# Finding the share of Ba replaced by Sr at which BaClF (P4/nmm) reaches a target lattice parameter c

At which share of Ba replaced by Sr does the lattice parameter c of BaClF (P4/nmm) come to 7.0927 Å, within 0.0100 Å? Calculations with SevenNet-l3i5+D3(BJ), run in SevenNet, are used to settle this. No runs can be made between the listed settings, which are 0, 25, 50, 75 and 100 %.

A first calculation at 25 % yields 7.2131 Å. As the result is too high and the direction of change is not yet known, the workflow tries 75 % next and obtains 7.0571 Å. The runs at 25 % and 75 % fall on either side of the target, so 50 % is tried between them, giving 7.1189 Å. The settings 50 % and 75 % are neighbours among those available, and the target of 7.0927 Å lies between their results, yet neither result falls within the tolerance. The closest is 50 %, with 7.1189 Å. A straight line between the two results reaches the target at about 61 %.